The question addressed here is which of 14 crystals of space group R3m has an elastic constant C13 of 46.7 GPa, within 3.0 GPa. The elastic constant C13 is calculated for one candidate at a time with MACE-MPA-0 in MACE.

For each candidate the volume per atom is known from prior calculations, as set out below.

| candidate | volume per atom (Å³) |
|---|---|
| Al3Ga2AsN4 | 13.34 |
| AlB4PN4 | 7.94 |
| NbGe2Sb | 21.10 |
| In5As4N | 26.73 |
| ZnHgTeS | 28.26 |
| Ga2In5Sb7 | 34.31 |
| HgGeSb2 | 33.37 |
| KLiNb2O6 | 13.42 |
| Ni2Cu3AgSn2 | 14.80 |
| CdSnTeS | 27.11 |
| Li4MgRh2Pb | 16.07 |
| ScAlSb2O6 | 13.60 |
| MnCrTe2 | 31.87 |
| Mg3PbS4 | 26.00 |

Among crystals of space group R3m, previous calculations indicate that a larger volume per atom generally accompanies a lower elastic constant C13. The search is directed accordingly.

The search begins with Ga2In5Sb7, for which the calculation gives 24.2 GPa. Because this value is below the target, the next calculation concerns ZnHgTeS, whose volume per atom is smaller, at 28.26 Å³. It returns 27.7 GPa. The value lies below the target. The next candidate is therefore NbGe2Sb, with a smaller volume per atom of 21.10 Å³, and its calculation yields 45.6 GPa. This crystal is therefore the one sought, and the search concludes.